The goal is the biaxial strain in the (001) plane at which Rb2KInF6 (Fm-3m) has a density of 3.707 g/cm³, to within 0.010 g/cm³. Each run uses PBEsol in GPAW. Only 0, +1.2, +2.4 and +3.6 % are open to calculation.

The first setting tried is +3.6 %. It yields 3.631 g/cm³. So far the result is too low. We know that stretching a crystal usually lowers its density. That points to +1.2 %, which gives 3.780 g/cm³. A straight line through the last two runs reaches the target near +2.4 %. The nearest available setting is +2.4 %, which gives 3.705 g/cm³. This is within the tolerance. The search ends.